One candidate at a time, vdW-DF-C09 calculations in SIESTA 5.4.2 give the bulk modulus of 11 crystals that contain zinc until one reaches 199.8 GPa, within 6.0 GPa.

Candidates and their mean nearest-neighbour distance, from earlier calculations:

```
candidate     structure  mean nearest-neighbour distance (Å)
LiMg2Zn         Heusler                                 2.84
Zn2SeS            P-4m2                                 2.35
ZnCu3O4           Pm-3m                                 2.10
Zn3CuO4           Pm-3m                                 2.12
Zn2SeS              R3m                                 2.34
KNaZn2F6          Fm-3m                                 2.18
LiZnP      half-Heusler                                 2.47
Sc2Zn2S5          P-3m1                                 2.49
ZnAg          CsCl type                                 2.70
ZnNiBi2           P-3m1                                 2.66
Zn2AsI              R3m                                 2.47
```

For crystals that contain zinc, a larger mean nearest-neighbour distance has mostly come with a lower bulk modulus in earlier results, and the choice uses this.

The first candidate is LiZnP. Its bulk modulus comes out as 70.9 GPa. To bring the value up, the next candidate has a smaller mean nearest-neighbour distance: ZnCu3O4 (2.10 Å). It returns 201.7 GPa. Done in two runs: this crystal is the one that was looked for.